We look for an effective electron mass of 0.618 mₑ, within 0.020 mₑ, among 12 crystals that contain potassium. One crystal is calculated at a time. The method is GLLB-SC, and the program is GPAW 26.7.0. The input structures had been relaxed with PBE. The table below lists the band gap of each candidate. These values come from earlier calculations.

```
candidate  structure  band gap (eV)
KPbCO3F        P-6m2           5.98
KYS2            R-3m           4.57
KScSn2O6        Pmm2           3.61
KLi6BiO6        R-3m           3.38
K4BeAsP          R3m           3.21
K2CuBiBr6      Fm-3m           1.88
KSrCO3F        P-6m2           8.77
KCaCO3F        P-6m2           8.75
KBrO3            R3m           6.11
K2AlAgCl6      Fm-3m           4.44
KInTe2        I4/mcm           1.91
Cs2KInF6       Fm-3m           9.87
```

For crystals that contain potassium, earlier data link band gap and effective electron mass. A larger band gap mostly comes with a larger effective electron mass. The search follows this link. The search starts with Cs2KInF6. The result is 0.824 mₑ. This is too high. So a crystal with a smaller band gap is next: KBrO3, with 6.11 eV. It gives 0.916 mₑ. This goes against the rule of thumb. KBrO3 moved the result away from the target. Factors other than the band gap play a part. As the result exceeds the target, we turn to a crystal with a smaller band gap, namely KInTe2 (1.91 eV), which yields 0.318 mₑ. The linear estimate for the band gap is about 4.02 eV. Of the remaining crystals, KScSn2O6 is closest, at 3.61 eV. The value is 0.371 mₑ. This lies below the target. Next is KPbCO3F, whose band gap is larger, at 5.98 eV. Its result is 0.766 mₑ. From a straight line through the last two results, the band gap should be about 5.09 eV. KYS2, with 4.57 eV, is the nearest one left. It gives 0.629 mₑ. This crystal is the one that was searched for.